Out of 10 crystals that contain selenium, the goal is one with a minimum direct gap of 1.787 eV, within 0.080 eV. Candidates are calculated one after another with AM05 in ABINIT 10.8.3. The crystal structures were relaxed beforehand with r2SCAN, not with the method used for these values. The mean atomic mass is already known for every candidate, as listed below.

```
candidate          mean atomic mass (u)
Zn2BeSeS2 (I-4m2)                  47.1
Cs2SnSe3 (C2/m)                   103.6
Zn2CdSeS2 (I-4m2)                  64.4
Cs2PbSe3 (C2/m)                   118.3
Pb3Te2Se (P-3m1)                  159.3
Ge3Te2Se (P-3m1)                   92.0
Zn7SeS6 (Imm2)                     52.1
MgZn2SeS2 (I-4m2)                  49.7
GaAgSe2 (I-42d)                    83.9
Be2SeS (I-42d)                     32.3
```

For crystals that contain selenium, previous results suggest that the mean atomic mass and the minimum direct gap tend to move in opposite directions. So a candidate with a higher mean atomic mass is likely to have a smaller minimum direct gap.

Starting with MgZn2SeS2, the result is 2.010 eV.

We are above the target, so I chose Zn2CdSeS2, which has a higher mean atomic mass (64.4 u). The calculation gives 1.289 eV.

A straight line through the last two results puts the target at a mean atomic mass of about 54.2 u. Of the remaining candidates, Zn7SeS6 comes nearest (52.1 u), and it gives 1.807 eV.

So this crystal is the one, found after three runs.